**Identifying a crystal with the required band gap among crystals that contain silicon**

Among 12 crystals that contain silicon, which one has a band gap of 3.94 eV, to within 0.20 eV? Candidates are calculated one after the other with HSE06+D3(BJ) in VASP 6.6.1. The crystal structures used in these calculations had previously been relaxed with r2SCAN+D3(BJ). The known values of mean atomic mass for the candidates are given below.

```
candidate         mean atomic mass (u)
SiSe2 (Ibam)                     62.01
Si3GeO8 (I-42m)                  23.74
Si3GeS8 (I-42m)                  34.45
ZrSi3S8 (C2/m)                   36.00
SiGeS4 (I4_1/a)                  38.16
SiS2 (Ibam)                      30.74
CuSiO3 (Pmma)                    27.93
ZrSi3S8 (P-3m1)                  36.00
SiSeS (P2/m)                     46.37
SiO2 (CdI2 type)                 20.03
SiS2 (CdI2 type)                 30.74
SiP (R-3m)                       29.53
```

Previous calculations on crystals that contain silicon show a tendency for the band gap to be smaller when the mean atomic mass is higher. This tendency informs the choice of the next candidate.

The search begins with SiSe2. Its band gap is calculated to be 2.67 eV. Being below the target, this result points to a crystal with a lower mean atomic mass. SiSeS, whose mean atomic mass is 46.37 u, gives 1.26 eV. The calculation for SiSeS moves the result away from the target. Since this contradicts the rule of thumb, the mean atomic mass cannot be the only relevant factor. The search proceeds with the remaining candidates. Since the result falls short of the target, the next candidate should have a lower mean atomic mass. Si3GeS8, at 34.45 u, is selected and yields 2.40 eV. As the result is too low, a candidate with a lower mean atomic mass is taken next. For CuSiO3 (27.93 u), the calculation gives 3.80 eV. The value agrees with the target of 3.94 eV within the tolerance, so this crystal is the one being looked for.